Using VASP 6.6.1 and PBE, we search for the biaxial strain in the (001) plane at which ZrSO (P4/nmm) reaches a minimum optical phonon frequency of 163.45 cm⁻¹ within 0.50 cm⁻¹. Calculations are available only at the following settings: -1, 0, +1 and +2 %.

At 0 %, the first result is 160.97 cm⁻¹. The value is too low, but one result does not show the direction. A second run at +2 % gives 154.32 cm⁻¹.

The linear estimate from the last two runs is about -0.7 %. Taking the nearest setting, -1 %, we find 163.40 cm⁻¹. With this result inside the tolerance, the search ends after three runs.